At what shear strain between [001] and [110] does the band gap of Zn2CdTe3 (I-4m2) equal 0.806 eV to within 0.005 eV? This is determined by PBE calculations in the unnamed code. Runs can be performed at 0, +1.5, +3 and +4.5 %, and at no other setting.

At 0 % the calculation yields 0.822 eV. An extreme setting was used first and gave a value above the target. The search is thus confined to the settings on the opposite side, of which +3 % is taken next. It yields 0.768 eV. The linear estimate based on the last two runs is +0.9 %. At +1.5 %, the nearest setting available, the result is 0.804 eV. The deviation from 0.806 eV is within the tolerance. The search is complete after three runs.